This section determines, by r2SCAN calculations in VASP, the biaxial strain in the (001) plane that brings the mean nearest-neighbour distance of Ta3N5 (Imm2) to 2.0234 Å with a tolerance of 0.0007 Å. The available runs are restricted to -3, -1.5, 0, +1.5 and +3 %.

Run one is made at 0 % and gives 2.0178 Å. It is known that stretching a crystal usually moves its atoms apart. With the present value too low, the search therefore moves to +1.5 %, which returns 2.0232 Å. The target is reached to within tolerance, and the search ends.